# Selection of a crystal by transverse speed of sound from crystals of space group C2

Which of 8 crystals of space group C2 has a transverse speed of sound of 3.093 km/s, within 0.030 km/s? The transverse speed of sound is calculated with SevenNet-0 in SevenNet 0.13.0, one candidate at a time. Earlier calculations give the mean nearest-neighbour distance of each candidate:

| candidate | mean nearest-neighbour distance (Å) |
|---|---|
| Fe2TeSO8F2 | 1.75 |
| Hf3Si3N8 | 1.81 |
| TaVSi2Ge2 | 2.58 |
| Zn3Cd6HgTe8Se2 | 2.73 |
| Y4TaNb2SbO16 | 1.99 |
| HfTaSi2Ge2 | 2.66 |
| CdSi2SnO7 | 1.73 |
| SnC2O6 | 1.45 |

Earlier results for crystals of space group C2 show that those with a larger mean nearest-neighbour distance mostly have a lower transverse speed of sound. This guides the choice of candidates. The first candidate is TaVSi2Ge2. Its transverse speed of sound comes out as 2.671 km/s. Below target, so the next candidate is Hf3Si3N8, with a smaller mean nearest-neighbour distance of 1.81 Å. It gives 3.079 km/s. This matches 3.093 km/s within the tolerance. The search ends here.